Target for this search: an ionisation energy of 5.44 eV, within 0.02 eV, among 9 films that contain phosphorus. The candidates are calculated one by one with optB86b-vdW in VASP. The structures used here are those obtained from a relaxation with r2SCAN.

The band gap of each candidate is known from earlier calculations and is listed below.

```
candidate         crystal structure    film  band gap (eV)
Al2BAsP2(100)                 I-4m2   7.3 Å            0.2
AlGaPN(11-20)                  P3m1   5.2 Å            1.1
BaZn2P2(100)                 I4/mmm   7.9 Å            0.4
In3SbAsP(010)                    Cm   4.4 Å            1.4
AlInP2(100)                   P-4m2  14.0 Å            1.0
InB3Sb2P2(11-20)                R3m   9.3 Å            0.4
HgP4(010)                    P2_1/c  15.6 Å            0.5
Na3PN2O6(010)                  Imm2  15.7 Å            2.4
InBP2(11-20)                   P3m1   7.2 Å            0.7
```

Among films that contain phosphorus, a larger band gap has in earlier results mostly gone with a higher ionisation energy, and the selection is made accordingly.

For HgP4(010), the first candidate, the calculation gave 5.09 eV. The result falls short of the target. The next candidate is therefore AlInP2(100), whose band gap is larger at 1.0 eV. Its result was 5.43 eV. The result matches the target of 5.44 eV, so this is the crystal that was looked for. The search took two runs.